# Adjusting the strain along [0001] under uniaxial stress to reach a required mean nearest-neighbour distance of AlGa2In3N6 (P3m1)

At which strain along [0001] under uniaxial stress does the mean nearest-neighbour distance of AlGa2In3N6 (P3m1) come to 2.007 Å, within 0.001 Å? This was determined from PBEsol calculations in VASP 6.6.1. It should be kept in mind that calculations are possible at -0.5, 0, +0.5 and +1 % and at no other settings.

A first calculation was made at +1 %, giving 2.010 Å. The value so far is too high. Since stretching a crystal usually moves its atoms apart, the next run uses 0 %, which gives 2.003 Å.

The linear estimate based on the last two points is about +0.57 %. Since +0.5 % is the nearest setting that can be used, it was run next and yields 2.006 Å. This falls within the tolerance, so the search is complete after three runs.